Calculations with PBEsol in VASP, one candidate at a time, should find which of 15 crystals that contain aluminium has an effective electron mass of 0.130 mₑ within 0.030 mₑ. The table below lists the minimum direct gap of every candidate, taken from earlier calculations.

| candidate | minimum direct gap (eV) |
|---|---|
| Al2GaB3N6 (Cm) | 4.118 |
| Al4Ga2Sb3As3 (Cm) | 0.332 |
| Al5Sb3As2 (I-4m2) | 0.715 |
| Al3GaS6 (R3) | 2.144 |
| Al2In2AsP3 (Amm2) | 1.219 |
| AlInCu2O4 (Imm2) | 1.115 |
| GaAlN2 (Pca2_1) | 2.989 |
| Al7Te10 (R32) | 1.440 |
| YSc3AlInN6 (Pmm2) | 0.736 |
| Al2Ga5As4P3 (R3m) | 1.014 |
| LuAl2BiO6 (Fm-3m) | 2.478 |
| Al3InHg2Se8 (C2) | 1.234 |
| AlAgTe2 (P-4m2) | 0.565 |
| SrAl2B2O7 (R32) | 4.697 |
| AlGaSbP (R3m) | 0.404 |

Earlier results for crystals that contain aluminium guide the search. In these crystals, the effective electron mass is mostly larger when the minimum direct gap is larger.

For GaAlN2, the first candidate, the calculated effective electron mass is 0.250 mₑ. Too high, so we pick a crystal with a smaller minimum direct gap, namely Al3GaS6 at 2.144 eV. It yields 0.720 mₑ. The value for Al3GaS6 moves the wrong way. Clearly the minimum direct gap is not all that counts. Since the value is too high, we choose Al4Ga2Sb3As3, with a smaller minimum direct gap of 0.332 eV. The calculation gives 0.070 mₑ. A linear estimate from the last two results points to a minimum direct gap near 0.499 eV. The closest remaining candidate is AlAgTe2 (0.565 eV), which yields 0.092 mₑ. Too low, so we pick a crystal with a larger minimum direct gap, namely YSc3AlInN6 at 0.736 eV. It yields 0.353 mₑ. Since the value is too high, we choose Al5Sb3As2, with a smaller minimum direct gap of 0.715 eV. The calculation gives 0.130 mₑ. This value meets the target of 0.130 mₑ, so the search has found its crystal.